We want the strain along [010] under uniaxial stress at which TiWO5 (Pmm2) has a mean nearest-neighbour distance of 1.8231 Å, to within 0.0005 Å, and we find it with PBE calculations in VASP. Only -1.6, -0.8, 0, +0.8 and +1.6 % are available as settings for the runs.

At -1.6 %, the first calculation comes out at 1.8177 Å.

Physics gives a clear hint here, since stretching a crystal usually moves its atoms apart. As the value so far is too low, the next step is -0.8 %, which yields 1.8204 Å.

Drawing a straight line through the last two results puts the target near 0.00 %. We take 0 %, the closest setting on offer, and get 1.8229 Å.

With this result inside the tolerance, the search is complete after three runs.

The table below lists every run described above, in the order in which they were made.

| strain (%) | mean nearest-neighbour distance (Å) |
|---|---|
| -1.6 | 1.8177 |
| -0.8 | 1.8204 |
| 0 | 1.8229 |